The task is to find the biaxial strain in the (001) plane at which PdSi (Pnma) has a mean nearest-neighbour distance of 2.460 Å, within 0.001 Å. The calculations use PBE in VASP. Runs are possible only at -1.5, -0.75, 0, +0.75 and +1.5 %.

The search begins at -0.75 %, which gives 2.451 Å. So far the value is too low. It is known that stretching a crystal usually moves its atoms apart. This points to 0 % as the next setting. The result is 2.456 Å.

Joined by a straight line, the last two runs reach the target at about +0.60 %. So the next run is at +0.75 %, the nearest setting available. It gives 2.460 Å. The result is close enough to the target. No further runs are needed.